## Finding the biaxial strain in the (010) plane that gives Si3Sn (Fmm2) a wanted strain normal to the plane

We want to find the biaxial strain in the (010) plane at which Si3Sn (Fmm2) attains a strain normal to the plane of −1.19 %, to within 0.10 %. This is done with a series of calculations using PBE in SIESTA. In answering it, we can draw only on calculations at -1.5, -0.75, +0.75 and +1.5 %, the settings at which runs are possible.

A first calculation at −0.75 % returns 0.60 %.

The result up to this point is too high. It is known that a crystal that is stretched in a plane usually gets thinner across it, so the setting has to be shifted accordingly, and with +1.5 % the calculation gives −1.15 %.

That is within the tolerance around the target of −1.19 %, which brings the search to an end.